For AlInAs2 (P-4m2), the pressure giving a volume per atom of 24.2 Å³, with a tolerance of 0.1 Å³, was searched for. The calculations were carried out at the r2SCAN level using VASP. No runs can be carried out except at 0, 2, 4, 6 and 8 GPa.

At 0 GPa, a value of 25.5 Å³ was obtained in the first run.

So far the result is too high. It is known that pressure lowers the volume per atom. Accordingly, 4 GPa is chosen as the next setting, and 24.2 Å³ is obtained. The tolerance is met, and the search is concluded with two runs in total.